## Selecting from crystals of four elements by mean nearest-neighbour distance

For 14 crystals of four elements, the question is which one has a mean nearest-neighbour distance of 2.23 Å, give or take 0.03 Å. The mean nearest-neighbour distance of each candidate is calculated in turn with PBE in VASP 6.6.1. Already available for all candidates is the mean atomic mass, given in this table.

| candidate | mean atomic mass (u) |
|---|---|
| GaAgSeS (Cc) | 72.2 |
| Zn2Cd2TeS3 (Pmm2) | 72.4 |
| Si5GeP4N4 (Pm) | 28.1 |
| YScBN3 (P3m1) | 31.1 |
| TiCrPb2O6 (P4/mmm) | 61.0 |
| RbKZn2F6 (Fm-3m) | 36.9 |
| CoNiSi2Ge2 (P4mm) | 53.2 |
| InBAsN (R3m) | 53.6 |
| AlInFe2Co4 (R-3m) | 61.2 |
| Sc2Al2InN5 (C2/m) | 32.9 |
| GaB2Sb2As (P3m1) | 68.3 |
| Al2CoPtMo12 (Fm-3) | 91.2 |
| NaLiNbSe2 (P3m1) | 56.2 |
| Ba2LaIrO6 (Fm-3m) | 70.2 |

Within crystals of four elements, earlier results point to a larger mean nearest-neighbour distance for those with a higher mean atomic mass, in most cases. This serves as a guide in the search. Starting with GaB2Sb2As, the calculation gives 2.27 Å. Too high. The search turns to AlInFe2Co4, whose mean atomic mass of 61.2 u is lower, and finds 2.44 Å. Contrary to the rule of thumb, AlInFe2Co4 took the value further from the target. Clearly mean atomic mass does not decide everything, and the search continues. With the result too high, RbKZn2F6 follows, having a lower mean atomic mass of 36.9 u. It gives 2.25 Å. That makes it the crystal sought, and the search stops after three runs.